An estimated Vickers hardness of 8.5 GPa, within 0.2 GPa, was sought among 11 crystals that contain gallium by calculating one candidate at a time with PET-OMat-S in UPET 0.3.1.

The candidates are listed below together with their formation energy, as determined in earlier calculations.

```
candidate           formation energy (eV/atom)
Ga2AsP (P-4m2)                         −0.3679
Ga3As2P (I-4m2)                        −0.3535
GaIn2AsN2 (P3m1)                        0.0458
AlGaInSb3 (P6_3mc)                     −0.1125
GaAlAs2 (P-4m2)                        −0.4053
AlGa5As6 (R3)                          −0.3511
Ga3InAsN3 (Cm)                         −0.0820
GaIn2SbAs2 (Imm2)                      −0.2102
AlGa3P3N (Pmm2)                        −0.4274
GaIn4P5 (R3m)                          −0.2490
Al4GaB7N12 (P3m1)                      −0.9092
```

Earlier results for crystals that contain gallium show that those with a higher formation energy mostly have a lower estimated Vickers hardness. This relation was used to guide the choice of candidates. The first candidate is Ga3InAsN3, whose estimated Vickers hardness was calculated as 7.6 GPa. As the value fell short of the target, GaIn2SbAs2, whose formation energy is lower at −0.2102 eV/atom, was calculated next and gave 3.9 GPa. Against the rule of thumb, GaIn2SbAs2 led away from the target. The formation energy is thus not the sole factor, and further candidates were considered. A crystal with a lower formation energy was needed after this low value, and GaAlAs2, at −0.4053 eV/atom, was calculated, giving 6.0 GPa. Too low a result led to the choice of a crystal with a lower formation energy, namely AlGa3P3N (−0.4274 eV/atom), which yielded 8.6 GPa. Since the result corresponds to the target of 8.5 GPa, this crystal was taken as the one sought.